## Setting the volume per atom of MgZnO2 (P3m1) by variation of biaxial strain in the (0001) plane

A search was made for the biaxial strain in the (0001) plane that brought the volume per atom of MgZnO2 (P3m1) to 12.401 Å³, within 0.010 Å³, using calculations with PBE in GPAW. No settings other than 0, +1.2, +2.4 and +3.6 % could be used for the runs.

The initial setting was 0 %, for which 12.273 Å³ was obtained. The current value was too low, and because stretching a crystal usually gives it more volume, the search turned to the side this implied. At +1.2 % the result was 12.406 Å³. The value was within the tolerance, so the search concluded after two runs. Interpolation between the runs indicated that exactly 12.401 Å³ would be reached at about +1.15 %.